**Finding the biaxial strain in the (001) plane at which CuS (P4_2/mmc) attains a chosen mean nearest-neighbour distance**

This section concerns the biaxial strain in the (001) plane needed for the mean nearest-neighbour distance of CuS (P4_2/mmc) to reach 2.283 Å, within a tolerance of 0.001 Å. I ran PBEsol calculations in Quantum ESPRESSO 7.5 at successive settings. Calculations can be carried out only at the following settings: 0, +1, +2 and +3 %.

The initial calculation at +2 % resulted in 2.277 Å. It is known that stretching a crystal usually moves its atoms apart. As my value so far was too low, I moved to +3 %, where the calculation gave 2.283 Å. The result agrees with the target within the tolerance, and the search was complete after two runs.